Sought is the one among 11 films with (001) faces whose ionisation energy equals 5.070 eV within 0.100 eV. Each candidate is calculated in turn with r2SCAN+rVV10 using VASP. With PBEsol, the crystal structures had been relaxed prior to the calculations reported here.

Earlier calculations give the following values of band gap for the candidates.

| candidate | crystal structure | film | band gap (eV) |
|---|---|---|---|
| Ge(001) | diamond | 7.1 Å, H-capped | 1.8 |
| Sc2Al3N5(001) | – | 10 Å, Sc at the surface | 0.8 |
| KAgCl2(001) | – | 11 Å, K at the surface | 2.1 |
| NaLaO2(001) | I4_1/amd | 14.2 Å | 2.4 |
| CsI3(001) | Pnma | 10.1 Å | 2.1 |
| Sc4InN5(001) | I4/m | 4.5 Å | 1.9 |
| BaLaScHfO6(001) | – | 9 Å, Sc at the surface | 4.1 |
| BaLaYHfO6(001) | – | 9 Å, Y at the surface | 3.7 |
| Li3Ag2I5(001) | – | 15 Å, Ag at the surface | 1.3 |
| LaTaO4(001) | P2_1/c | 3.8 Å | 4.7 |
| HfO2(001) | P2_1/c | 10.3 Å | 4.2 |

For films with (001) faces, earlier results point to a trend: a larger band gap mostly comes with a higher ionisation energy. The choice of candidates follows it. Starting with Sc4InN5(001), the calculation gives 4.042 eV. Since the result is too low, the next candidate has a larger band gap. NaLaO2(001), with 2.4 eV, gives 3.353 eV. With NaLaO2(001), the result moved away from the target, so factors other than the band gap play a part. The search goes on. With the value below the target, BaLaYHfO6(001) is tried next for its larger band gap of 3.7 eV. The result is 5.005 eV. With this crystal found, the search is complete after three runs.